Here the biaxial strain in the (110) plane is varied until the maximum zone-centre phonon frequency without LO shift of Zr2SiGeO8 (I-4m2) comes to 975.4 cm⁻¹, allowing 2.0 cm⁻¹ either way. Each run is an r2SCAN calculation in the unnamed code. The set of settings is fixed at -1, 0, +1 and +2 %, and runs outside that set are not possible.

I started at +1 %, which gives 959.1 cm⁻¹. The value is below the target. With only one point the direction is unknown, so I tried +2 % next, which gives 944.0 cm⁻¹. From a straight line through the two most recent results, the target should be at about -0.1 %. The run at 0 %, as close as possible to that, gives 974.2 cm⁻¹. That is within tolerance of the target, so the search stops here.